The task is to find, among 14 crystals of two elements, a crystal with a mean nearest-neighbour distance of 2.6142 Å, give or take 0.0500 Å. We compute the candidates one by one with r2SCAN in VASP. For all candidates, the mean atomic mass is known in advance:

\begin{tabular}{lr}
\hline
candidate & mean atomic mass (u) \\
\hline
AgSn3 (Cmmm) & 116 \\
TiW (P3m1) & 116 \\
TaPd (P4/nmm) & 144 \\
CuI (Cmcm) & 95 \\
CoC (Pnma) & 35 \\
ZrSb (rock salt) & 106 \\
In2S (Pn-3m) & 87 \\
Zr2Au (I4/mmm) & 126 \\
Ga5Pd (I4/mcm) & 76 \\
IrRu3 (P-3m1) & 124 \\
CdAu (Pmma) & 155 \\
La3Si2 (P4/mbm) & 95 \\
MnPt (R-3m) & 125 \\
TiO2 (P4\_12\_12) & 27 \\
\hline
\end{tabular}

We use a trend from earlier results for crystals of two elements: where the mean atomic mass is higher, the mean nearest-neighbour distance is mostly larger.

First candidate: CdAu, with 2.9139 Å.

Above target. Zr2Au has a lower mean atomic mass, 126 u, and gives 2.9851 Å.

This breaks the rule of thumb: Zr2Au lands further from the target. The mean atomic mass is only a rough guide. The search goes on. Since the result is too high, the next candidate has a lower mean atomic mass: La3Si2, at 95 u, giving 2.9085 Å.

The value is above the target. We move to a lower mean atomic mass and try Ga5Pd (76 u), which gives 2.5834 Å.

This crystal is the one we were looking for.